### The density of crystals of four elements: selecting a candidate with a desired value

The aim here is to identify, among 17 crystals of four elements, a crystal whose density equals 11.99 g/cm³ within 0.30 g/cm³. Candidates are calculated one after another with PBEsol in VASP. The table below gives the mean atomic mass of every candidate, which is known in advance.

| candidate | mean atomic mass (u) |
|---|---|
| ScTaZnRe (F-43m) | 119 |
| ScNbSn2O6 (P4/mmm) | 47 |
| Al3CoCuPt (P4mm) | 66 |
| InNi2BiO6 (R3) | 54 |
| YScIn2N4 (Pmmm) | 52 |
| Ba2CdHgS4 (Pmn2_1) | 89 |
| Al5NiCuRu3 (Pm) | 56 |
| Y2ScGaN4 (P-42m) | 44 |
| YScGaN3 (I4mm) | 41 |
| Ba2ZrSnO6 (I4/m) | 58 |
| Zn2Hg2TeSe3 (Pm) | 112 |
| NiRu2SiGe2 (P3m1) | 72 |
| Ta3Nb3CN5 (P4mm) | 75 |
| SrPt2BiP (I4mm) | 144 |
| Na3Sc3Ga2N6 (P-6) | 31 |
| Ni4SiGeO8 (F-43m) | 33 |
| MgZnHg2S4 (Pmm2) | 77 |

For crystals of four elements, earlier results suggest that a higher mean atomic mass usually accompanies a higher density, and the candidates are chosen with this in mind.

1. The first candidate is YScIn2N4, for which the density comes out as 6.85 g/cm³.
2. Since the value falls short of the target, the next candidate should have a higher mean atomic mass. The choice falls on ScTaZnRe (119 u), which gives 12.16 g/cm³.

This identifies the crystal sought, and the search concludes after two runs.